Which of these 8 crystals of two elements has a band gap of 8.854 eV, within 0.300 eV? The band gap is calculated for one candidate at a time with HSEsol in the unnamed plane-wave code. Relaxation of the structures was done separately, with LDA. Already known for all candidates is the mean atomic mass, listed below.

| candidate | structure | mean atomic mass (u) |
|---|---|---|
| CO2 | P6_222 | 14.7 |
| MnTe | NiAs type | 91.3 |
| CO2 | P4_12_12 | 14.7 |
| MnO2 | Pnma | 29.0 |
| CoGe | P2_13 | 65.8 |
| SnTe2 | Fd-3m | 124.6 |
| Al2O3 | R-3c | 20.4 |
| CO2 | fluorite | 14.7 |

Among crystals of two elements, a higher mean atomic mass has mostly gone with a smaller band gap in earlier results. That guides the choice here. Candidate one is Al2O3, which gives 8.293 eV. That is below the target. A crystal with a lower mean atomic mass should help, so CO2 (P6_222) (14.7 u) is next, giving 8.680 eV. That fits the target of 8.854 eV. The crystal is found after two runs.